Calculations with CHGNet 0.3.0 in the chgnet package are used to find at which biaxial strain in the (001) plane the density of SiO2 (P4_12_12) comes to 2.08 g/cm³, within 0.01 g/cm³. The choice of setting is limited to 0, +1.2, +2.4 and +3.6 %.

The search begins at 0 %, which gives 2.14 g/cm³. The last result is too high, and stretching a crystal usually lowers its density. The next setting is +1.2 %. It yields 2.08 g/cm³. This is within the tolerance, so the search ends.